# Screening crystals that contain germanium for a given density

Target: a density of 11.74 g/cm³, within 0.30 g/cm³. Candidates: 14 crystals that contain germanium. Each is calculated in turn with r2SCAN in the unnamed plane-wave code. Candidates and their known mean atomic mass:

| candidate | mean atomic mass (u) |
|---|---|
| SiGe5Sn4 (Imm2) | 86.61 |
| W4SiGe7 (Imm2) | 105.99 |
| Hf2NiPtGe2 (P-4m2) | 126.00 |
| Co3PdSi2Ge2 (Pm) | 60.58 |
| LaPd2Ge3 (P6/mmm) | 94.94 |
| CoNiSi2Ge2 (R3m) | 53.18 |
| LuAuGe (P6_3mc) | 148.19 |
| Si4GeSn3 (Cm) | 67.64 |
| ZnCdGeO4 (Pmma) | 44.92 |
| TiGe3 (I4/mmm) | 66.44 |
| Cu2GeTe3 (Imm2) | 97.09 |
| RhGe (Pnma) | 87.77 |
| TiGeO4 (Cmmm) | 30.75 |
| NiPtGe2 (Pmc2_1) | 99.76 |

In earlier data on crystals that contain germanium, candidates whose mean atomic mass is higher mostly also have a density that is higher. The next pick relies on this.

The first candidate is LuAuGe. Its density is 12.34 g/cm³.

Above the target. A lower mean atomic mass is needed, so Hf2NiPtGe2 comes next, with 126.00 u. Its result is 11.70 g/cm³.

This is the one that was looked for, with the target of 11.74 g/cm³ met.